The question is which biaxial strain in the (0001) plane brings the minimum direct gap of AlN (wurtzite) to 4.175 eV, within 0.020 eV. Calculations with PBEsol in Quantum ESPRESSO 7.5 answer it. Runs are possible only at -0.5, 0, +0.5 and +1 %.

Starting at 0 % yields 4.076 eV. This undershoots the target. A second setting, -0.5 %, tests the direction. The result is 4.178 eV. This run, at -0.5 %, hits the target with 4.178 eV.